Which of 9 films that contain zinc has an ionisation energy of 5.735 eV, within 0.040 eV? The ionisation energy is calculated with PBEsol+D3(BJ) in SIESTA 5.4.2, one candidate at a time.

The table below lists the band gap of every candidate, taken from earlier calculations.

<table>
<tr><th>candidate</th><th>crystal structure</th><th>film</th><th>band gap (eV)</th></tr>
<tr><td>ZnCdO2(100)</td><td>Pmn2_1</td><td>6.8 Å</td><td>0.973</td></tr>
<tr><td>MgZnO2(110)</td><td>P4/mmm</td><td>12.7 Å</td><td>1.561</td></tr>
<tr><td>CdZnS2(11-20)</td><td>P3m1</td><td>5.9 Å</td><td>2.530</td></tr>
<tr><td>Zn3Cd2S5(11-20)</td><td>R3m</td><td>3.9 Å</td><td>2.878</td></tr>
<tr><td>ZnHgF4(100)</td><td>Cmmm</td><td>7.0 Å</td><td>2.186</td></tr>
<tr><td>Zn2AsBr(11-20)</td><td>R3m</td><td>6.1 Å</td><td>1.627</td></tr>
<tr><td>Zn3SeS2(100)</td><td>Imm2</td><td>9.6 Å</td><td>2.461</td></tr>
<tr><td>ZnCdSe2(11-20)</td><td>R3m</td><td>8.3 Å</td><td>1.809</td></tr>
<tr><td>ZnO(10-10)</td><td>wurtzite</td><td>8.4 Å</td><td>1.246</td></tr>
</table>

For films that contain zinc, the band gap and the ionisation energy mostly rise together in earlier results, with a larger band gap going with a higher ionisation energy. The choice below follows this. As a first candidate, ZnHgF4(100) gives 8.229 eV. The result is too high, so the search moves to a smaller band gap. For ZnCdO2(100), with 0.973 eV, the value is 5.700 eV. Since the result lies within the tolerance, the search is over and this crystal is the one sought.